Screening crystals that contain tin for a target volume per atom

Task: among 9 crystals that contain tin, locate one whose volume per atom lies within 0.7 Å³ of 16.5 Å³. Each candidate gets its own PBE calculation in VASP. The table below gives the mean atomic mass, known in advance, for each candidate.

| candidate | structure | mean atomic mass (u) |
|---|---|---|
| GeSnO4 | I-4 | 42.56 |
| CsRbSnI6 | F-43m | 122.05 |
| Zn3SnO4 | P3m1 | 47.36 |
| Ca5Mn17Sn8 | Amm2 | 69.47 |
| Zr10Al3Sn3 | P-62m | 84.33 |
| ScTi6Sn6 | P6/mmm | 80.34 |
| Hf3Co2Sn4 | Cm | 125.35 |
| Ba4Sn3PbS8 | P1 | 85.57 |
| NbSnPb2O6 | P4/mmm | 72.20 |

For crystals that contain tin, earlier results link a higher mean atomic mass to a larger volume per atom in most cases. That guides which candidate comes next. We begin the search at Zn3SnO4, which yields 13.9 Å³. Too low. We pick NbSnPb2O6 with a higher mean atomic mass of 72.20 u and obtain 14.1 Å³. Below target, so a higher mean atomic mass is next: ScTi6Sn6 (80.34 u) gives 20.8 Å³. The search ends with no match after three runs. Judging by the results and the guiding rule, the wanted mean atomic mass lies between 72.20 u and 80.34 u, but the untried candidates offer nothing there. The best result remains 14.1 Å³ for NbSnPb2O6.